The task is to find the biaxial strain in the (110) plane at which the volume per atom of SrRu2PbO6 (I-42m) reaches 11.769 Å³, within 0.030 Å³. We answer this with PBEsol calculations in Quantum ESPRESSO. The available settings are -2, -1, 0, +1 and +2 %. Calculations at any other setting cannot be requested.

A first run at 0 % yields 11.986 Å³.

The next run uses -1 %. It was chosen because the value so far is too high and because stretching a crystal usually gives it more volume. The result is 11.861 Å³.

From a straight line through the last two points, the target should lie near -1.7 %. The nearest setting we can use is -2 %, and it gives 11.768 Å³.

Since this is close enough to 11.769 Å³, within the tolerance, no further runs are needed. The search took three runs in total.